Elemental crystals: selection of a candidate by elastic constant C11

Which of 9 elemental crystals has an elastic constant C11 of 44.6 GPa, to within 8.0 GPa? To answer this, candidates are calculated one after another with PET-OMAD-S in UPET.

The volume per atom of each candidate is known from earlier calculations and is listed below.

```
candidate  structure  volume per atom (Å³)
Pb               fcc                  30.1
Pd               fcc                  14.5
Sn          I4_1/amd                  26.8
Na            I4/mmm                  36.2
In            P6/mmm                  26.2
Rb               bcc                  84.4
W                bcc                  15.7
Si           diamond                  20.0
Te            P3_221                  31.8
```

Among elemental crystals, a larger volume per atom has in earlier results mostly gone with a lower elastic constant C11, and the selection is guided accordingly.

Rb is calculated first. Its elastic constant C11 is 4.4 GPa.

The value is below the target. A smaller volume per atom is therefore sought, and Na (36.2 Å³) is calculated next, giving 8.3 GPa.

Since the result is too low, the search moves to a smaller volume per atom. The candidate Pb, whose volume per atom is 30.1 Å³, gives 44.5 GPa.

This crystal therefore meets the target of 44.6 GPa, and the search concludes after three runs.